Which crystal, of 17 films that contain gallium, reaches an ionisation energy of 4.711 eV, within 0.070 eV? Candidates are calculated singly with PBEsol in VASP.

Each candidate's band gap is already known from earlier calculations, as listed below.

| candidate | crystal structure | film | band gap (eV) |
|---|---|---|---|
| AlGa4AsP4(100) | Imm2 | 3.9 Å | 1.715 |
| YGaO3(001) | C2/m | 12.0 Å | 1.824 |
| AlGa2In2P5(010) | Cm | 5.9 Å | 0.481 |
| AlGaB2N4(010) | Cm | 4.2 Å | 1.455 |
| CaGaN(100) | P4/nmm | 3.5 Å | 0.702 |
| Ga2InAsP2(010) | Cm | 6.0 Å | 0.377 |
| Al5GaN6(10-10) | P31m | 4.7 Å | 1.947 |
| Ga2InN3(100) | Cmc2_1 | 9.9 Å | 1.243 |
| Ga2InSbAs2(11-20) | P3m1 | 8.4 Å | 0.800 |
| Ga3As2P(10-10) | P6_3mc | 3.4 Å | 1.760 |
| InGaZnO4(11-20) | R3m | 6.6 Å | 1.588 |
| AlGaSbAs(11-20) | R3m | 8.4 Å | 0.776 |
| GaAs(110) | – | 10 Å, As at the surface | 0.701 |
| Ga3Sb2As(100) | I-4m2 | 8.5 Å | 0.404 |
| AlGaInSb3(010) | Cm | 13.3 Å | 0.597 |
| AlGaS3(010) | Cc | 9.6 Å | 2.070 |
| GaN(001) | rock salt | 12.7 Å | 0.162 |

For films that contain gallium, earlier results link a larger band gap to a higher ionisation energy in most cases, which helps pick the next candidate. AlGaB2N4(010) comes first. Its ionisation energy is 5.470 eV. The last result is too high. A smaller band gap points to Ga2InSbAs2(11-20) (0.800 eV), which gives 4.775 eV. This is the crystal that was looked for, so the search ends.